We want to find, among 12 gold-doped crystals that contain selenium, one whose substitution energy is 0.980 eV to within 0.070 eV. Each candidate is calculated in turn with r2SCAN in the unnamed plane-wave code. Earlier calculations already give the distance to the site's neighbours of each candidate, as listed in the table below.

| candidate | crystal structure | defect | mean distance to neighbours (Å) |
|---|---|---|---|
| GaCuSe2 | I-42d | Au-doped, cell of 40 atoms | 2.575 |
| Mg2CdSeS2 | Cmc2_1 | Au-doped, cell of 36 atoms | 2.575 |
| PdSe2 | Pa-3 | Au-doped, cell of 24 atoms | 2.730 |
| CuAgHgSiSe4 | I-4 | Au-doped, cell of 32 atoms | 2.622 |
| ZnCu2SiSe4 | I-4 | Au-doped, cell of 32 atoms | 2.554 |
| MgZn6Te2Se5 | R3m | Au-doped, cell of 42 atoms | 2.678 |
| CdSe | zinc blende | Au-doped, cell of 32 atoms | 2.591 |
| InCuSe2 | I-42d | Au-doped, cell of 32 atoms | 2.578 |
| Bi2SeO2 | I4/mmm | Au-doped, cell of 25 atoms | 2.548 |
| Cd6Se5S | R3 | Au-doped, cell of 24 atoms | 2.585 |
| Cd3Hg3Te4Se2 | Cm | Au-doped, cell of 24 atoms | 2.709 |
| Ge2SnTe2Se | Cm | Au-doped, cell of 24 atoms | 3.041 |

Since earlier results for gold-doped crystals that contain selenium show that those with a larger distance to the site's neighbours mostly have a lower substitution energy, we let the distance to the site's neighbours guide which candidate comes next.

For Au-doped Cd6Se5S, the first candidate, the calculation yields 2.487 eV. Because the result is too high, we choose Au-doped PdSe2 next, whose distance to the site's neighbours of 2.730 Å is larger. Its value is 1.025 eV. This is the crystal we were looking for, so the search ends here, after two runs.